Below, the pressure is varied for Ca2LiLaTi4O12 (I4/mmm) until its volume per atom lies within 0.04 Å³ of 10.72 Å³. The calculations were done in VASP with LDA. Calculations are available only at the following settings: 0, 4, 8 and 16 GPa.

The first run, at 0 GPa, gives 11.12 Å³. At this point the result is too high. It is known that pressure lowers the volume per atom. The search therefore continues with 4 GPa, and the value becomes 10.92 Å³. A straight line through the two latest points meets the target at roughly 8.0 GPa, so the next run is at the nearest available setting, 8 GPa. It yields 10.73 Å³. That is close enough to the target of 10.72 Å³, and the search ends after three runs.